We look for the biaxial strain in the (001) plane at which GaInTeSe (Ima2) has a mean nearest-neighbour distance of 2.7315 Å. A difference of 0.0020 Å is allowed. The runs use PBE in VASP 6.6.1. Only a fixed set of settings can be used. These are -0.75, 0, +0.75 and +1.5 %.

We start at +1.5 %. The result is 2.7450 Å.

The last run gives a value that is too high. The next setting follows from the fact that stretching a crystal usually moves its atoms apart. It is 0 %, and it gives 2.7273 Å.

The target lies between the results at 0 % and +1.5 %. So we try +0.75 %, which lies between them. It gives 2.7361 Å.

No setting meets the target. The target of 2.7315 Å lies between the results for 0 % and +0.75 %, which are neighbours. Neither result is within the tolerance. The closest is 0 %, with 2.7273 Å. A straight line between the two results reaches 2.7315 Å at about +0.36 %.